**The thickness of a film with (11-20) faces at which Zn3CdS4 (P3m1) reaches a target minimum direct gap**

The aim is to find the thickness of a film with (11-20) faces at which the minimum direct gap of Zn3CdS4 (P3m1) reaches 2.30 eV, to within 0.03 eV. This is determined from calculations with PBE in VASP 6.6.1. Results can only be obtained for 3.9, 5.9, 7.8 and 9.8 Å.

The initial calculation, at 3.9 Å, returns 2.69 eV.

A value above the target from the first run, taken at an end of the range, leaves only one direction open. Next in that direction is 7.8 Å, with a result of 2.28 eV.

This meets the target within the tolerance, so the search is complete after two runs.